This search covers 15 films that contain aluminium. The goal is an electron affinity of 4.132 eV within 0.090 eV, and candidates are calculated one after another using PBE in ABINIT. For each candidate we already have the band gap from previous calculations, as listed here:

| candidate | crystal structure | film | band gap (eV) |
|---|---|---|---|
| Al5As2P3(11-20) | R3m | 5.9 Å | 0.375 |
| RbAlO2(010) | Pna2_1 | 11.9 Å | 2.808 |
| GaAl3N4(010) | Cm | 4.7 Å | 1.777 |
| KAlBrF3(100) | – | 7 Å, Br at the surface | 4.444 |
| Al2CO(11-20) | P-6m2 | 6.9 Å | 2.248 |
| Al5Sb2P3(11-20) | R3m | 8.2 Å | 0.891 |
| Al5As3P2(110) | – | 10 Å, P at the surface | 0.833 |
| Al2Ga3P5(11-20) | R3m | 7.8 Å | 1.327 |
| AlGaIn2N4(010) | Cm | 5.0 Å | 0.698 |
| KAlF4(100) | – | 7 Å, F at the surface | 6.374 |
| AlBN2(11-20) | R3m | 8.6 Å | 2.459 |
| AlN(110) | zinc blende | 7.8 Å | 2.263 |
| AlB2P3(110) | Cmc2_1 | 10.3 Å | 1.044 |
| Al3GaO6(100) | – | 12 Å, Ga at the surface | 3.540 |
| AlGa3As2P2(010) | Cm | 6.0 Å | 0.421 |

For films that contain aluminium, previous results indicate that the electron affinity mostly falls as the band gap rises: a larger band gap tends to mean a smaller electron affinity. The choice of candidate follows this trend. The first candidate is Al2CO(11-20), and its electron affinity comes out at 2.960 eV. To bring the value up toward the target, we try a smaller band gap. Al5As2P3(11-20), at 0.375 eV, gives 5.088 eV. A straight line through the last two results suggests a band gap near 1.216 eV. Al2Ga3P5(11-20), at 1.327 eV, is the nearest remaining candidate and yields 4.206 eV. That result is within the tolerance, so this crystal is the one sought.